For Ta3AlCo8 (C2/m), the pressure is to be found at which the lattice parameter c equals 6.731 Å within 0.002 Å. Runs are made with PET-OMat-S in UPET 0.3.1. Runs are limited to the following settings: 0, 1.5, 3 and 4.5 GPa.

At 0 GPa, a value of 6.772 Å is obtained. Because pressure usually shortens the lattice parameters, a value that is too high indicates on which side the search should continue. Accordingly, 1.5 GPa is tried next, and 6.757 Å is obtained.

A linear estimate from the last two results places the target near 4.1 GPa. The closest setting available is 4.5 GPa, which yields 6.730 Å. The target of 6.731 Å is thus reached at 4.5 GPa, with 6.730 Å.

The calculations referred to above are collected in the table that follows, listed in sequence.

```
pressure (GPa)  c (Å)
0               6.772
1.5             6.757
4.5             6.730
```